**Which pressure brings SrF2 (fluorite) to the wanted lattice thermal conductivity at 300 K?**

This report tracks a search: we vary the pressure for SrF2 (fluorite) until its lattice thermal conductivity at 300 K reaches 14.0 W/(m K) within 1.0 W/(m K), calculating with PET-OMAD-S in UPET 0.3.1. At present the workflow accepts just the settings 0, 5, 10, 15 and 20 GPa.

The first result is 21.5 W/(m K), at 10 GPa.

This is too high, and one run does not show which way to go, so we make a second run at 5 GPa. It gives 14.1 W/(m K). The result matches 14.0 W/(m K) within the tolerance, and the search stops after two runs.